Among 14 crystals that contain molybdenum, find one with a mean nearest-neighbour distance of 2.75 Å to within 0.03 Å. Each candidate needs its own PBE calculation in SIESTA. The known values of mean atomic mass for the candidates are as follows.

| candidate | structure | mean atomic mass (u) |
|---|---|---|
| HfMoN | P3m1 | 96 |
| Zr3MoC4 | C2/m | 52 |
| Cu5Mo | R-3c | 69 |
| HfMoO4 | Pc | 56 |
| Ti2MoN3 | P-3m1 | 39 |
| AlMo6Sn | Pm-3 | 90 |
| TaMoN2 | Pnnm | 76 |
| WMo3 | P4/mmm | 118 |
| IrMoSi | half-Heusler | 105 |
| TiNbMo2 | Heusler | 83 |
| TaMoSi2Ge2 | Cm | 80 |
| NbNiWMo | F-43m | 108 |
| Nb3Mo | Fm-3m | 94 |
| AgMo | P4/nmm | 102 |

In crystals that contain molybdenum, mean atomic mass and mean nearest-neighbour distance mostly move together. Those with a higher mean atomic mass tend to have a larger mean nearest-neighbour distance. We choose with this in mind.

HfMoN comes first. Its mean nearest-neighbour distance is 2.17 Å. The value falls short. We choose WMo3 next, since its mean atomic mass, 118 u, is higher. It gives 2.75 Å. That is the crystal we wanted. It took two runs.